A band gap of 1.45 eV, within 0.04 eV, was sought among 10 crystals of space group Pm by calculating one candidate at a time with GLLB-SC in GPAW. Prior to these calculations, the structures were relaxed with r2SCAN+rVV10. The candidates are listed below together with their known mean atomic mass.

| candidate | mean atomic mass (u) |
|---|---|
| Ge3SnTeSe3 | 87.64 |
| Ge2Sn2Te3Se | 105.56 |
| Sn4Se3S | 92.98 |
| Ge4Te3S | 88.17 |
| Ge3PbSe4 | 92.62 |
| Sn4Te2SeS | 105.13 |
| Ge2SeS | 64.07 |
| Ge4Te2SeS | 82.09 |
| Ge4Se3S | 69.94 |
| GeSnSeS | 75.59 |

Earlier results for crystals of space group Pm show that those with a higher mean atomic mass mostly have a smaller band gap. This relation was used to guide the choice of candidates.

1. First, Ge4Te3S was calculated, yielding a band gap of 0.33 eV.
2. This result is too low, so a candidate with a lower mean atomic mass was taken next: Ge2SeS, with a mean atomic mass of 64.07 u. It gave 1.70 eV.
3. A straight line through the last two results indicates a mean atomic mass near 68.47 u. Among those left, Ge4Se3S (69.94 u) is nearest and gave 1.63 eV.
4. A straight line through the last two results places the target at a mean atomic mass of about 85.03 u. Of the remaining candidates, Ge3SnTeSe3 comes nearest (87.64 u), and it gave 0.98 eV.
5. By a linear estimate from the two latest results, the target corresponds to a mean atomic mass of about 74.84 u. The closest remaining candidate, GeSnSeS at 75.59 u, yielded 1.13 eV.

A mean atomic mass between 69.94 u and 75.59 u was indicated for the wanted crystal by the results obtained so far and by the rule that guided the search. No remaining candidate has a mean atomic mass within that range, and the search was concluded with no crystal found after five runs. The closest value among the crystals examined was 1.63 eV, for Ge4Se3S.